Finding the biaxial strain in the (001) plane at which Co3SnC (Pm-3m) reaches a target mean nearest-neighbour distance

The question here is at which biaxial strain in the (001) plane the mean nearest-neighbour distance of Co3SnC (Pm-3m) reaches 2.064 Å, within 0.002 Å. Calculations with PBE in VASP are used to answer it. Only the settings -2.4, -1.2, 0, +1.2 and +2.4 % were available for the runs.

A first run is made at -2.4 % and gives 2.047 Å.

It is known that stretching a crystal usually moves its atoms apart. With the present value too low, the next run therefore uses 0 %, which yields 2.080 Å.

The last two runs, joined by a straight line, place the target at about -1.2 %. At -1.2 %, the nearest setting to that, the result is 2.064 Å.

This is within the tolerance, so the search ends here.